Our aim was to find a candidate among 12 zinc-doped crystals with a maximum gap near the Fermi level within 0.09 eV of 1.38 eV. The calculations were done one crystal at a time in VASP with PBEsol. For each candidate, the distance to the site's neighbours is known from previous calculations:

| candidate | crystal structure | defect | mean distance to neighbours (Å) |
|---|---|---|---|
| AlInB4N6 | Cm | Zn-doped, cell of 36 atoms | 1.9446 |
| Al3B5N8 | Cm | Zn-doped, cell of 32 atoms | 1.8957 |
| Ga2HgTe4 | I-4 | Zn-doped, cell of 35 atoms | 2.6217 |
| Ba2AlSbO6 | Fm-3m | Zn-doped, cell of 40 atoms | 2.0591 |
| Al3GaB2N6 | Cm | Zn-doped, cell of 36 atoms | 1.9646 |
| Cd2SeS | P3m1 | Zn-doped, cell of 36 atoms | 2.4015 |
| Al2AsP | Cm | Zn-doped, −3.6% biaxial strain in the (11-20) plane, cell of 36 atoms | 2.3601 |
| Al2GaAsP2 | P3m1 | Zn-doped, cell of 24 atoms | 2.3991 |
| ScGaInN3 | P3m1 | Zn-doped, cell of 24 atoms | 2.2229 |
| Sc3InN4 | R-3m | Zn-doped, cell of 32 atoms | 2.2865 |
| Al3Ga2InN6 | P3m1 | Zn-doped, cell of 36 atoms | 2.0433 |
| Al4Sb3As | P-43m | Zn-doped, cell of 32 atoms | 2.5747 |

Previous results for zinc-doped crystals suggest that the distance to the site's neighbours and the maximum gap near the Fermi level tend to move in opposite directions: a larger distance to the site's neighbours mostly means a smaller maximum gap near the Fermi level. We let this guide our choice.

We started with Zn-doped Al3B5N8, which gives 2.71 eV. This is higher than we want, so we went to Zn-doped ScGaInN3, whose distance to the site's neighbours of 2.2229 Å is larger. We get 1.40 eV. That is close enough, so this is the one.